### Search for a target maximum zone-centre phonon frequency without LO shift among crystals that contain phosphorus

To find which of 15 crystals that contain phosphorus had a maximum zone-centre phonon frequency without LO shift of 643.32 cm⁻¹ (tolerance 20.00 cm⁻¹), I calculated the maximum zone-centre phonon frequency without LO shift candidate by candidate using VASP with PBE. Values of bulk modulus for all candidates were available from earlier calculations, as follows:

\begin{tabular}{lrr}
\hline
candidate & structure & bulk modulus (GPa) \\
\hline
Al3AsPN & P3m1 & 89.2 \\
Ga3AsPN & P3m1 & 81.7 \\
Li3LaBiP & P3m1 & 44.6 \\
Al5AsP4 & I-4 & 78.5 \\
B4PN3 & P-43m & 277.7 \\
LiPSe2 & P4/mmm & 62.7 \\
Ru2AsP & Pmc2\_1 & 166.1 \\
Ga3BiP2 & I-4m2 & 57.1 \\
Al5SbAs3P & R3m & 64.9 \\
AlIn2As2P & P3m1 & 59.0 \\
Al4As3P & Amm2 & 70.9 \\
Al3SbAsP & Cm & 64.5 \\
YPbPS & P4/mmm & 69.5 \\
Rb2Na2PBr & P4mm & 14.4 \\
Al3P2N & P3m1 & 97.5 \\
\hline
\end{tabular}

In earlier results for crystals that contain phosphorus, the maximum zone-centre phonon frequency without LO shift was mostly higher when the bulk modulus was higher, which I used to pick the next candidate.

The search began with Al5AsP4, for which I got 420.14 cm⁻¹. That was too low, so I took a crystal with a higher bulk modulus next: Al3P2N, with a bulk modulus of 97.5 GPa. It gave 656.17 cm⁻¹. That was it: Al3P2N came out at 656.17 cm⁻¹, meeting the target of 643.32 cm⁻¹. The search took two runs.